Screening point defects in crystals that contain nitrogen for a given change in volume per atom

A change in volume per atom of 9.0 %, within 0.4 %, is sought among 12 point defects in crystals that contain nitrogen. Candidates are calculated one after another with PBEsol in the unnamed plane-wave code.

The following table shows the distance to the site's neighbours for each candidate, taken from earlier calculations.

```
candidate   crystal structure                      defect  mean distance to neighbours (Å)
W6MoN7                  P-6m2                    14.3% Cl                            2.677
Y6AlInN8                 C2/m                     6.25% C                            2.378
TaMoN                  P4/nmm                    6.25% As                            2.407
Ti2CN                    Pmmn   S-doped, cell of 32 atoms                            2.300
Sc3Ga2InN6                 Cm  Zn-doped, cell of 24 atoms                            2.216
AlN               zinc blende  Ni-doped, cell of 54 atoms                            1.935
Ti4C3N                   R-3m   S-doped, cell of 32 atoms                            2.310
MgCN2                    R-3m  Sb-doped, cell of 64 atoms                            2.479
Hf2Ti4C3N3                 Cm                      25% Fe                            2.130
Cu3N                ReO3 type   S-doped, cell of 32 atoms                            2.368
Hf3Nb5N8                 Pmm2   O-doped, cell of 32 atoms                            2.253
ZrTi3N4                  C2/m                    16.7% Pb                            2.398
```

Earlier results for point defects in crystals that contain nitrogen show that those with a larger distance to the site's neighbours mostly have a larger change in volume per atom. This trend guided the choice of candidates. First, S-doped Ti4C3N is tried. It gives a change in volume per atom of 3.4 %. This lies below the target. A larger distance to the site's neighbours is needed. W6MoN7 with 14.3% Cl has 2.677 Å and gives 9.0 %. This is the crystal that was looked for. No further crystals were checked.